The aim is to identify, among 9 crystals that contain rubidium, one with a c-axis thermal expansion coefficient at 300 K of 50.02 ×10⁻⁶/K (within 0.30 ×10⁻⁶/K), calculating candidates one after another with PBEsol in Quantum ESPRESSO 7.5.

The Debye temperature of each candidate, known from earlier calculations, is listed in the following table.

```
candidate          elastic Debye temperature (K)
RbTlO2 (R-3m)                             251.20
RbYO2 (R-3m)                              409.56
RbAuTe (P6_3/mmc)                         149.36
RbLaO2 (R-3m)                             319.10
RbYTe2 (R-3m)                             189.89
RbLiSe (P4/nmm)                           221.02
RbLaS2 (R-3m)                             255.55
RbScSe2 (R-3m)                            269.32
RbYS2 (R-3m)                              307.53
```

Among crystals that contain rubidium, a higher Debye temperature has mostly gone with a smaller c-axis thermal expansion coefficient at 300 K in earlier results, and the choice of candidates follows this trend. To begin, RbTlO2 is taken, giving a c-axis thermal expansion coefficient at 300 K of 18.93 ×10⁻⁶/K. Since the value is below the target, the next choice is RbAuTe, whose Debye temperature is lower at 149.36 K. The result is 50.22 ×10⁻⁶/K. This matches 50.02 ×10⁻⁶/K within the tolerance, and the search ends with this crystal.